The question was what share of I replaced by Br brings the formation energy of BiSeI (Pnma) to -0.6890 eV/atom, give or take 0.0060 eV/atom. I searched for the answer with r2SCAN in VASP 6.6.1. I can't choose the setting freely. The runs can be done at 0, 25, 50, 75 and 100 % and at no other values.

My first run, at 0 %, gave -0.5602 eV/atom. The value from my first run was too high, and that run had used the last setting available in that direction. That left one side only, so I tried 25 % and got -0.5894 eV/atom. The last step went the right way but not far enough, so I went on to 50 %. It gave -0.6199 eV/atom. That moved toward the target, though not enough. I continued to 100 % and got -0.6881 eV/atom. That falls within the tolerance, so I did not need further runs. It took four runs in all.

Listed in the order I made them, these are all the runs mentioned above.

| share replaced (%) | formation energy (eV/atom) |
|---|---|
| 0 | -0.5602 |
| 25 | -0.5894 |
| 50 | -0.6199 |
| 100 | -0.6881 |